## Finding a crystal with a given longitudinal speed of sound among crystals that contain strontium

This search looks through 13 crystals that contain strontium for a longitudinal speed of sound of 7.2 km/s, within 0.1 km/s. I ran rigid-ion Morse calculations in LAMMPS for one candidate after another.

I start from the volume per atom of the candidates, which earlier calculations have already determined. The values are listed below.

```json
[
  {"candidate": "SrTiO3", "structure": "P4/mbm", "volume per atom (Å³)": 12.1},
  {"candidate": "BaSrGe2O6", "structure": "P4/mmm", "volume per atom (Å³)": 11.6},
  {"candidate": "Sr2ZrSnO6", "structure": "Amm2", "volume per atom (Å³)": 14.0},
  {"candidate": "Sr2ZrTiO6", "structure": "P4/mcc", "volume per atom (Å³)": 13.1},
  {"candidate": "Sr4ZrTi3O12", "structure": "Im-3m", "volume per atom (Å³)": 12.6},
  {"candidate": "SrO", "structure": "NiAs type", "volume per atom (Å³)": 17.2},
  {"candidate": "BaSrZn2O4", "structure": "Amm2", "volume per atom (Å³)": 14.7},
  {"candidate": "SrMgO2", "structure": "R-3m", "volume per atom (Å³)": 13.0},
  {"candidate": "Sr3Zr2SnO9", "structure": "Cmmm", "volume per atom (Å³)": 14.1},
  {"candidate": "Sr2ZrTiO6", "structure": "Fm-3m", "volume per atom (Å³)": 13.1},
  {"candidate": "BaSrTiSnO6", "structure": "F-43m", "volume per atom (Å³)": 13.1},
  {"candidate": "BaSrTiO4", "structure": "I4mm", "volume per atom (Å³)": 14.6},
  {"candidate": "BaSr2Ti2SnO9", "structure": "P3m1", "volume per atom (Å³)": 12.7}
]
```

I guide the choice by a trend seen in earlier results for crystals that contain strontium: those with a larger volume per atom mostly have a lower longitudinal speed of sound.

I began with SrO, whose longitudinal speed of sound I calculated as 5.0 km/s. To bring the value up, I picked Sr2ZrSnO6, with a smaller volume per atom (14.0 Å³), and got 7.2 km/s. This is the crystal the search was meant to find, and no further candidates need checking.